# Selecting from crystals of four elements by effective hole mass

Calculations with MS2 in VASP, done for one candidate at a time, are used to find which of 12 crystals of four elements has an effective hole mass of 2.5 mₑ, within 0.1 mₑ. Before these calculations, all structures had been relaxed with PBEsol. Listed below is the minimum direct gap for each candidate, as found in earlier calculations.

```
candidate    structure  minimum direct gap (eV)
MgAg2SiS4          I-4                      2.4
La2HfFeS6        Fm-3m                      1.1
Al7GaSb4As4         Cm                      0.8
AlInSbP           P3m1                      0.5
AlGaInAs3         Imm2                      0.9
K2YTe2F           Cmmm                      1.7
Ba2LaAg5Te6       C2/m                      1.2
Sc2AlIn2N5          Cm                      2.3
Sc2AlGaO6           R3                      5.0
AgBi2S3Br       P2_1/m                      1.4
LaGa2BiO6        P-3m1                      2.8
LiGaTeS            R3m                      1.9
```

In earlier results for crystals of four elements, those with a larger minimum direct gap were mostly the ones with a larger effective hole mass. This is used to pick the next candidate.

For Sc2AlIn2N5, the first candidate, the result is 0.7 mₑ. With the value below the target, LaGa2BiO6 is tried next for its larger minimum direct gap of 2.8 eV. The result is 2.5 mₑ. With this crystal found, the search is complete after two runs.